Here 12 crystals of three elements are screened for a shear modulus of 59.38 GPa, within 6.00 GPa. The shear modulus of each candidate is computed separately with PET-OMAD-S in UPET 0.3.1.

The table below lists the mean nearest-neighbour distance for each candidate. The values come from earlier calculations.

| candidate | mean nearest-neighbour distance (Å) |
|---|---|
| Ga4In3As7 (R3m) | 2.499 |
| In7Au4Sn (P-43m) | 2.835 |
| LiCuI2 (Pmn2_1) | 2.619 |
| MgAuSb (half-Heusler) | 2.794 |
| Sc2BiSb (P4/mmm) | 2.933 |
| Si5Ge6Sn (P-4m2) | 2.423 |
| WMoB4 (R-3m) | 1.931 |
| TaWMo2 (Heusler) | 2.742 |
| VGaFe2 (Heusler) | 2.444 |
| ScInN2 (I-42d) | 2.108 |
| Hg5Te4Se (R3m) | 2.771 |
| TaMo2B6 (R-3m) | 1.960 |

Within crystals of three elements, earlier results show a trend. Those whose mean nearest-neighbour distance is larger mostly have a shear modulus that is lower. This trend guides which candidate is taken next.

In7Au4Sn is calculated first. The result is 13.74 GPa. A result that is too low calls for a smaller mean nearest-neighbour distance. The candidate Ga4In3As7 has 2.499 Å. It yields 29.64 GPa. Since the result is too low, VGaFe2 is chosen next for its smaller mean nearest-neighbour distance of 2.444 Å. It yields 118.07 GPa. The search ended after three runs without a match. The results so far and the rule that guided the search place the wanted crystal at a mean nearest-neighbour distance between 2.444 Å and 2.499 Å. None of the untried candidates has a mean nearest-neighbour distance in that interval. The closest result was that of Ga4In3As7, at 29.64 GPa.